Protocol: setting the volume per atom of AlCu2Ag (F-43m) through the pressure

Target: a volume per atom of 14.1 Å³ for AlCu2Ag (F-43m), within 0.1 Å³, reached by adjusting the pressure. Method: EAM, in LAMMPS 22 Jul 2025. We can perform runs at 0, 1.5, 3 and 6 GPa, but at no other settings.

Run 1 is made at 0 GPa. It gives 14.6 Å³. So far the result is too high. It is known that pressure lowers the volume per atom. The search therefore continues with 1.5 GPa, and the calculation returns 14.3 Å³. A straight line through the last two runs reaches the target at about 2.5 GPa. The nearest available setting is 3 GPa, which gives 14.1 Å³. With this the target of 14.1 Å³ is met within the tolerance, and the search is complete.